### Adjusting strain along [100] under uniaxial stress to reach a specified volume per atom in LuGaIn2 (P4/mmm)

Target: a volume per atom of 21.487 Å³ (tolerance 0.010 Å³) for LuGaIn2 (P4/mmm), to be reached by adjusting the strain along [100] under uniaxial stress. Method PBEsol, code VASP 6.6.1. Only the settings -0.8, 0, +0.8 and +1.6 % are available for runs.

Run 1, at 0 %: 21.417 Å³. Because stretching a crystal usually gives it more volume, a value that is too low calls for a move toward +1.6 %. That run gives 21.568 Å³. The last two results, joined by a straight line, reach the target at about +0.74 %. At +0.8 %, the nearest available setting, the result is 21.483 Å³. This matches the target within tolerance. Three runs in total.